### Computational search for a given minimum direct gap in crystals of space group C2/m

Among 11 crystals of space group C2/m, one with a minimum direct gap of 3.93 eV, within 0.10 eV, is sought. The minimum direct gap is calculated for one candidate at a time at the r2SCAN level with VASP.

The following table gives the mean atomic mass of each candidate, which is known in advance.

| candidate | mean atomic mass (u) |
|---|---|
| Na2HfZnO4 | 44.23 |
| Tl2CO3 | 78.13 |
| Ba2SrCaLi4Bi4 | 105.50 |
| Zn2P2O7 | 27.70 |
| Mg2GeSnO6 | 33.59 |
| YAl2InN4 | 39.21 |
| YScBN3 | 31.12 |
| ScGaO3 | 32.54 |
| SiGe4 | 63.72 |
| KTlO | 86.49 |
| ZrPt2SnS8 | 71.38 |

In previous results for crystals of space group C2/m, the mean atomic mass and the minimum direct gap tend to move in opposite directions, so a higher mean atomic mass is taken to indicate a smaller minimum direct gap when candidates are selected.

Ba2SrCaLi4Bi4 is calculated first and gives 0.98 eV. A lower mean atomic mass is sought next because the value is too low, and Na2HfZnO4, with a mean atomic mass of 44.23 u, gives 3.98 eV. This crystal is therefore the one sought, and the search was ended after two runs.